Calculations with UPET at the PET-OMAD-S level are used to find the pressure at which GaAlN2 (P-4m2) has a volume per atom of 10.60 Å³ ± 0.04 Å³. Runs exist for 0, 4, 8, 12 and 16 GPa only. Other settings are not covered.

The search starts at 8 GPa, which gives 10.51 Å³.

4 GPa is chosen next. The value so far is too low, and pressure lowers the volume per atom. The run with 4 GPa gives 10.71 Å³.

Result: no setting within the tolerance. Neighbouring settings 4 GPa and 8 GPa give values on either side of 10.60 Å³. The nearer one is 8 GPa, at 10.51 Å³. Interpolating linearly, 10.60 Å³ would be reached at about 6.2 GPa.